# Screening crystals that contain lithium for a target band gap

This search looks for a band gap of 4.2 eV, within 0.1 eV, among 9 crystals that contain lithium. Each candidate is calculated in turn, using HSE06@PBE in GPAW 26.7.0. Structure relaxation was done with PBE prior to the calculations listed here.

Each candidate's mean atomic mass is already known. It is listed below.

```
candidate	structure	mean atomic mass (u)
Li2TaNbO6	P4/m	38.4
LiI	NiAs type	66.9
LiInBr2	P4/mmm	70.4
Li8SiGeO8	Amm2	15.8
LiAuS2	P1	67.0
SrLi4Te2Br2	P4/mmm	58.9
Rb5LiS6	Amm2	52.2
LiIO4	I4_1/a	33.0
CsLiS2	P3m1	51.0
```

The search relies on a rule for crystals that contain lithium. From earlier results, those with a higher mean atomic mass mostly show a smaller band gap. First candidate: LiAuS2. Result: 0.9 eV. The result is below the target. Next is LiIO4, whose mean atomic mass is lower, at 33.0 u. It gives 4.1 eV. This crystal meets the target of 4.2 eV. The search ends here.